At which share of Zn replaced by Be does the density of Mg3Zn3Cd2S8 (Cmm2) reach 3.0 g/cm³, within 0.1 g/cm³? Calculations with r2SCAN in VASP answer this. Each run must use one of the following settings: 0, 33.3, 66.7 and 100 %.

The search starts at 33.3 % with a result of 3.4 g/cm³. To find the direction from a result that is too high, a second run is made at 66.7 %, giving 3.2 g/cm³. The last step moved toward the target without reaching it. At 100 %, further on, the result is 3.0 g/cm³. With this result inside the tolerance, the search for 3.0 g/cm³ is complete.

The following table gives every run in order of execution.

```
share replaced (%)  density (g/cm³)
33.3                            3.4
66.7                            3.2
100                             3.0
```